Finding the pressure that gives ZrHf2MoN4 (P4mm) a chosen lattice parameter c

Task: find the pressure at which ZrHf2MoN4 (P4mm) has a lattice parameter c of 8.903 Å, give or take 0.004 Å. Each run uses PBEsol in VASP. Calculations can be run at 0, 2, 4 and 6 GPa, and at no other setting.

The first run is at 6 GPa. It gives 8.871 Å. The current value is too low. It is known that pressure usually shortens the lattice parameters. This points towards 2 GPa, which gives 8.911 Å. The results at 2 GPa and 6 GPa bracket the target. We try 4 GPa, which lies between them, and get 8.891 Å. The search ends without a match. Results for the neighbouring settings 2 GPa and 4 GPa bracket 8.903 Å, but neither is close enough. We keep 2 GPa, which gives 8.911 Å. A straight line between them meets the target near 2.8 GPa.